# Tuning the maximum zone-centre phonon frequency without LO shift of InBN2 (R3m) by pressure

Calculations with PET-OMat-S in UPET were used to locate the pressure at which the maximum zone-centre phonon frequency without LO shift of InBN2 (R3m) came to 1155.10 cm⁻¹, within 1.00 cm⁻¹. Only the settings 0, 2, 4 and 8 GPa were available for the calculations.

At 0 GPa, the initial run resulted in 1141.14 cm⁻¹. An extreme setting was used first, and its result was too low. This left settings on one side only. Of these, 2 GPa was calculated next, with a result of 1148.53 cm⁻¹.

A straight line through the last two runs reached the target at about 3.8 GPa. The nearest available setting, 4 GPa, gave 1155.59 cm⁻¹. This result, 1155.59 cm⁻¹ at 4 GPa, satisfied the target of 1155.10 cm⁻¹, and the search ended after three runs.